On the choice of biaxial strain in the (001) plane that gives SiC3 (P-4m2) a desired mean nearest-neighbour distance

This section follows a search for the biaxial strain in the (001) plane that gives SiC3 (P-4m2) a mean nearest-neighbour distance of 1.700 Å, within 0.002 Å, the mean nearest-neighbour distance being calculated with PBEsol in VASP. Runs are possible at no settings other than 0, +1.5, +3 and +4.5 %, so the question can be answered only to within the spacing of this set.

The first run, at 0 %, gives 1.686 Å.

It is known that stretching a crystal usually moves its atoms apart. With the current value too low, this fixes the side on which the search must continue, and the run with +1.5 % returned 1.701 Å.

The result falls within the tolerance of the target, and the search is complete after two runs.

If one interpolates between the runs, the value of exactly 1.700 Å corresponds to about +1.40 %.